The task is to find which of 13 crystals that contain aluminium has a minimum direct gap of 2.26 eV, within 0.20 eV. The minimum direct gap is calculated for one candidate at a time with PBEsol+D3 in SIESTA. Values of mean nearest-neighbour distance for each candidate, from earlier calculations, are listed below.

\begin{tabular}{lr}
\hline
candidate & mean nearest-neighbour distance (Å) \\
\hline
AlIn4SbP4 (Cm) & 2.5062 \\
Ga3AlN4 (P3m1) & 1.9233 \\
AlGaO3 (R-3) & 1.8823 \\
Al5InSb6 (P31m) & 2.6750 \\
Al3In2As3P2 (R3m) & 2.4594 \\
Al2O3 (R-3) & 1.8499 \\
AlCuSe2 (R-3m) & 2.3278 \\
AlSb (zinc blende) & 2.6669 \\
Mg2AlCuSe4 (I-42m) & 2.4430 \\
AlGa2Sb3 (P3m1) & 2.6489 \\
Al2O3 (C2/m) & 1.7904 \\
Al3BAs4 (P-43m) & 2.2652 \\
AlGaCu2Se4 (I-4) & 2.3986 \\
\hline
\end{tabular}

Among crystals that contain aluminium, a larger mean nearest-neighbour distance has mostly been found together with a smaller minimum direct gap in earlier results. This trend is used to select candidates.

Al2O3 (R-3) is calculated first and gives 5.83 eV. Too high. Moving to a larger mean nearest-neighbour distance, the next run is AlIn4SbP4 (mean nearest-neighbour distance 2.5062 Å), with a result of 0.33 eV. From a straight line through the two most recent results, the target lies at a mean nearest-neighbour distance of about 2.2759 Å. The next run is therefore Al3BAs4 (mean nearest-neighbour distance 2.2652 Å), giving 1.23 eV. The linear estimate is a mean nearest-neighbour distance of about 1.9894 Å. Among the candidates not yet calculated, Ga3AlN4 is closest with 1.9233 Å. It gives 2.38 eV. This meets the target of 2.26 eV, so the search ends with this crystal after four runs.